## A screen of crystals with the half-Heusler structure for a chosen Young's modulus

The goal is a Young's modulus of 94.50 GPa, within 9.00 GPa, among 13 crystals with the half-Heusler structure. Each candidate is calculated in turn, using LDA in VASP 6.6.1.

Earlier calculations give the formation energy of each candidate, listed below.

```
candidate,formation energy (eV/atom)
NaAlGe,-0.085
HfNF,-2.750
LiMgN,-0.918
AlCuAu,-0.126
AlCuRh,-0.095
CaLiBi,-0.771
HfRhBi,-0.675
PtMoSi,0.047
TiPtGe,-0.907
HfPtGe,-1.015
MgCdGe,-0.126
LiZnN,-0.525
HfRhP,-1.062
```

Among crystals with the half-Heusler structure, a higher formation energy has mostly gone with a lower Young's modulus in earlier results, and the search uses this as a guide.

A first run on PtMoSi yields 23.03 GPa. Since the result falls short, the next pick has a lower formation energy: LiZnN at -0.525 eV/atom, yielding 245.44 GPa. The value lies above the target. Next is NaAlGe, whose formation energy of -0.085 eV/atom is higher, and it gives 89.56 GPa. Here the search ends, since this is the crystal that was looked for.